We look for the biaxial strain in the (0001) plane that brings the density of states near the Fermi level of PrTiO3 (R-3c) to 1.17 states/eV per atom, allowing a deviation of 0.01 states/eV per atom. The runs are PBE calculations carried out in VASP 6.6.1. Here the available settings are -2, -1, 0, +1 and +2 %, and results exist for no others.

We begin at +1 % and obtain 1.21 states/eV per atom.

That lies above the target. To learn which way to move, we add a run at -1 %, which gives 1.12 states/eV per atom.

A linear estimate based on the last two runs gives about +0.1 %. The nearest possible setting, 0 %, yields 1.17 states/eV per atom.

This meets the target of 1.17 states/eV per atom within the tolerance, which ends the search.